**Setting the volume per atom of WMoS4 (Pmma) by variation of pressure**

Target for this series: a volume per atom of 17.262 Å³ for WMoS4 (Pmma), within 0.060 Å³, by adjusting the pressure. Calculations are done with PBE+D3(BJ) in the unnamed plane-wave code. It should be recorded that runs were possible at 0, 1, 2, 3 and 4 GPa and at no other settings.

The initial run at 0 GPa returned 17.381 Å³. Since the value so far is too high and pressure lowers the volume per atom, the search continued with 2 GPa. This run gave 16.802 Å³. With the target between the values at 0 GPa and 2 GPa, the intermediate setting 1 GPa was tried. It gave 17.064 Å³. No available setting gives a result within the tolerance. The two settings on either side of the target of 17.262 Å³ are 0 GPa and 1 GPa, and the closer of them is 0 GPa, which gave 17.381 Å³. Linear interpolation between their results indicates a setting of about 0.4 GPa.